Which of these 10 crystals of three elements has a maximum zone-centre phonon frequency without LO shift of 1270 cm⁻¹, within 50 cm⁻¹? I calculate the maximum zone-centre phonon frequency without LO shift one candidate at a time, with r2SCAN in VASP.

Each candidate's volume per atom, taken from earlier calculations, is shown below.

<table>
<tr><th>candidate</th><th>volume per atom (Å³)</th></tr>
<tr><td>InAuO2 (R-3m)</td><td>14.8</td></tr>
<tr><td>Al2InSb3 (I-4m2)</td><td>31.3</td></tr>
<tr><td>ThAl2Au2 (P4/nmm)</td><td>20.1</td></tr>
<tr><td>ThPd2H2 (P6/mmm)</td><td>13.6</td></tr>
<tr><td>Ga2SbP (P3m1)</td><td>24.4</td></tr>
<tr><td>CdSnAs2 (I-42d)</td><td>28.4</td></tr>
<tr><td>Rb2PtC2 (P-3m1)</td><td>26.3</td></tr>
<tr><td>LaPdSn (half-Heusler)</td><td>26.9</td></tr>
<tr><td>Pb3Se2S (P-3m1)</td><td>28.5</td></tr>
<tr><td>SnPbSe2 (Pmm2)</td><td>28.8</td></tr>
</table>

Previous results for crystals of three elements link volume per atom and maximum zone-centre phonon frequency without LO shift. Those with a larger volume per atom mostly have a lower maximum zone-centre phonon frequency without LO shift, and I choose on that basis.

1. The first calculation, for SnPbSe2, gives 104 cm⁻¹.
2. Too low a result was obtained, and the next candidate, ThPd2H2, was picked for its smaller volume per atom of 13.6 Å³. Its result is 1297 cm⁻¹.

The search ends with ThPd2H2: 1297 cm⁻¹.